The aim is to find the pressure at which the minimum optical phonon frequency of CuAu (P4/mmm) reaches 159.78 cm⁻¹ within 1.00 cm⁻¹. Each run uses PBEsol in VASP 6.6.1. Only the settings 0, 3, 6, 9 and 12 GPa are available for calculation.

The search starts at 0 GPa, which gives 152.22 cm⁻¹. A value that is too low at the end of the range leaves only one direction open. This was the case for the first run. The next run used 6 GPa. The calculation gave 165.70 cm⁻¹. A linear estimate from the last two runs places the target near 3.4 GPa. The run at 3 GPa, the nearest available setting, gives 159.17 cm⁻¹. This is within the tolerance. The search is complete.